Finding the share of S replaced by Se that gives Mo2TeS3 (single layer) a chosen film height

This section looks for the share of S replaced by Se at which the film height of Mo2TeS3 (single layer) comes to 3.98 Å (to within 0.01 Å). The calculations use r2SCAN in GPAW. Only the settings 0, 16.7, 66.7, 83.3 and 100 % are available for calculation.

A first calculation at 66.7 % yields 3.86 Å.

The result falls short of the target, but it does not tell us which way to go. A second run at 83.3 % gives 3.83 Å.

From the last two runs, a linear estimate places the target near 0 %. The run at 0 %, the nearest available, yields 3.97 Å.

Since this is close enough to 3.98 Å, the search ends at this point.